## Search over biaxial strain in the (001) plane for the in-plane stress of Al4N3F3 (C2)

Al4N3F3 (C2), in-plane stress. Want -3.10 GPa, within 0.60 GPa. Will scan biaxial strain in the (001) plane. PBE calculations in GPAW. Settings are limited to -2, -1, +1 and +2 %. Other values cannot be run.

First calculation at +1 % gives 2.99 GPa. The result is too high. From physics, more stretching needs more tensile stress. So the search goes to -1 %. It gives -3.39 GPa. That is within the tolerance. We stop here. For exactly -3.10 GPa, interpolation gives about -0.91 %.